We searched for the biaxial strain in the (001) plane that brings the volume per atom of MnFe4Co2 (Fmm2) to 11.74 Å³ within 0.02 Å³, calculating each setting with MEAM in LAMMPS 22 Jul 2025. The available runs are restricted to -0.8, 0, +0.8 and +1.6 %, and intermediate settings were not computed.

We started at 0 %, which gives 11.62 Å³. So far the result is too low. Because stretching a crystal usually gives it more volume, the search continued with +1.6 % and obtained 11.86 Å³. A straight line through the last two runs reaches the target at about +0.80 %. The nearest available setting is +0.8 %, which gives 11.74 Å³. The target, 11.74 Å³, is thus reached within the tolerance after three runs, and the search ends.

For reference, the runs just described are summarised below in the order in which they were performed.

```
strain (%)  volume per atom (Å³)
0                          11.62
1.6                        11.86
0.8                        11.74
```